Target: a density of 5.82 g/cm³, within 0.09 g/cm³. Candidates: 10 crystals that contain selenium. Method: PBEsol in VASP, one candidate per run. Candidates, with their mean atomic mass as already known:

```json
[
  {"candidate": "W3MoSe12", "structure": "P4/mmm", "mean atomic mass (u)": 99.70},
  {"candidate": "Hg3Se2", "structure": "P-42_1m", "mean atomic mass (u)": 151.94},
  {"candidate": "Y2Mn2Se7", "structure": "Fd-3m", "mean atomic mass (u)": 76.41},
  {"candidate": "InCuSeS", "structure": "P3m1", "mean atomic mass (u)": 72.35},
  {"candidate": "HgPbTeSe", "structure": "P3m1", "mean atomic mass (u)": 153.59},
  {"candidate": "In2Se3", "structure": "R-3m", "mean atomic mass (u)": 93.31},
  {"candidate": "SrGa2Se4", "structure": "Cccm", "mean atomic mass (u)": 77.56},
  {"candidate": "K2VAgSe4", "structure": "Fddd", "mean atomic mass (u)": 69.11},
  {"candidate": "Zn2Cd4Te5Se", "structure": "Pmm2", "mean atomic mass (u)": 108.11},
  {"candidate": "Hg2GeSe4", "structure": "I-4", "mean atomic mass (u)": 112.81}
]
```

The choice of the next candidate follows a trend from earlier results for crystals that contain selenium: where the mean atomic mass is higher, the density is mostly higher as well.

1. First, W3MoSe12 is calculated. Result: 5.67 g/cm³.
2. Since the value is below the target, the search moves to a higher mean atomic mass. Hg2GeSe4, at 112.81 u, yields 7.18 g/cm³.
3. Linear estimate from the last two results: a mean atomic mass of about 101.00 u. The closest remaining candidate is Zn2Cd4Te5Se, at 108.11 u. Result: 5.79 g/cm³.

The search ends with this crystal.